# Worked solution: matching the volume per atom of ZrHfPb2O6 (P4/mmm) by choice of pressure

Here I determine the pressure at which ZrHfPb2O6 (P4/mmm) reaches a volume per atom of 14.01 Å³, within 0.04 Å³, by calculation with PBE in CP2K. Runs are only possible at 0, 3, 6 and 9 GPa.

At 0 GPa I obtain 14.52 Å³. With the value too high, I use the fact that pressure lowers the volume per atom and pick 3 GPa next. This gives 14.26 Å³. A straight line through the last two runs reaches the target at about 5.9 GPa. The nearest available setting is 6 GPa, which gives 14.02 Å³. I am now within the tolerance of the target and stop after three runs.